Determination of the pressure giving a set change in volume per atom for Cd4TeSeS2 (Pm)

Question: at which pressure does the change in volume per atom of Cd4TeSeS2 (Pm) reach −3.48 %, within 0.10 %? Answered by calculations with PBEsol in VASP. Given: calculations can be carried out at 0.5, 1, 1.5 and 2 GPa and at no intermediate or further setting.

Starting at 1.5 GPa: −2.65 %. The result exceeds the target. To find the direction, a second run is made at 2 GPa, giving −3.46 %. This is within the tolerance, and the search ends.